**Reaching a chosen lattice parameter a in BaTaO3 (cubic perovskite) by adjusting the share of Ba replaced by Ca**

Using SevenNet at the SevenNet-l3i5 level, we search for the share of Ba replaced by Ca that brings the lattice parameter a of BaTaO3 (cubic perovskite) to 5.8076 Å within 0.0070 Å. Within this study, simulations are restricted to 0, 33.3, 66.7 and 100 %.

At 0 %, the initial calculation yields 5.8414 Å. Here the first setting, taken from one end of the range, gave too high a result. Consequently, the search moves to 66.7 %, which gives 5.7572 Å. Linear estimation from the last two points suggests about 27 %, so 33.3 % is run next, yielding 5.8059 Å. Agreement with the target of 5.8076 Å is within the tolerance, which concludes the search after three runs.